Using PET-OMat-S in UPET 0.3.1, we calculate the elastic constant C33 of 10 crystals that contain hafnium one by one until a value of 491.3 GPa, within 10.0 GPa, is found. For each candidate, the formation energy from earlier calculations is given in the table below.

```
candidate,structure,formation energy (eV/atom)
Hf3Ga2,P4/mbm,-0.44
Hf2TiCrN4,P-3m1,-1.21
HfGe2Sn,P-4m2,0.27
Zr4HfN5,I4/m,-1.82
ZrHfCu2Si4,P4mm,-0.49
Hf3Ga2W3,R32,-0.01
Hf2Nb3N5,P-6m2,-1.27
HfMo2CN2,P3m1,-0.56
Hf3Co3Si2Ge,P-6,-0.74
Hf2NiPtSn2,R3m,-0.79
```

For crystals that contain hafnium, earlier results indicate that the elastic constant C33 is mostly lower when the formation energy is higher. The search makes use of this.

The first candidate is Hf2Nb3N5, with an elastic constant C33 of 675.4 GPa.

This is too high, so a crystal with a higher formation energy comes next: Hf3Co3Si2Ge, whose formation energy is −0.74 eV/atom. It gives 276.7 GPa.

A linear estimate from the last two results places the target near a formation energy of −1.03 eV/atom. The closest remaining candidate is Hf2TiCrN4 (−1.21 eV/atom), which yields 500.2 GPa.

No further crystals need to be examined, since this one meets the target within the tolerance.